Choosing the biaxial strain in the (001) plane at which La8Se3S3N4 (Pm) attains a required volume per atom

This section looks for the biaxial strain in the (001) plane at which the volume per atom of La8Se3S3N4 (Pm) comes to 23.73 Å³ (to within 0.03 Å³). The calculations use PBEsol in VASP. The choice of settings is limited to -2.25, -1.5, -0.75 and 0 %, and no further values can be calculated.

A first calculation at 0 % yields 24.38 Å³. The value so far is too high. Since stretching a crystal usually gives it more volume, the next setting to try is -1.5 %, which gives 23.94 Å³. A straight line through the last two runs reaches the target at about -2.22 %. The nearest available setting is -2.25 %, which gives 23.73 Å³. This is within the tolerance of the target, and the search is complete.